### Finding the pressure that gives LiInH2F2 (R3m) a target lattice parameter c

The goal is a lattice parameter c of 14.26 Å, within 0.06 Å, for LiInH2F2 (R3m), and the setting we vary is the pressure. All runs use PBEsol in VASP. Only the settings 0, 2, 4, 6 and 8 GPa are available for runs, so the search is limited to these.

The search begins at 4 GPa, where the value is 14.52 Å. Our current value is too high. Physics points the way here: pressure usually shortens the lattice parameters. Following that, we moved to 8 GPa and obtained 13.95 Å.

Drawing a straight line through the last two results puts the target near 5.8 GPa, so we run at 6 GPa, the closest setting available, and get 14.23 Å. That is close enough to the target of 14.26 Å, and no further runs are needed.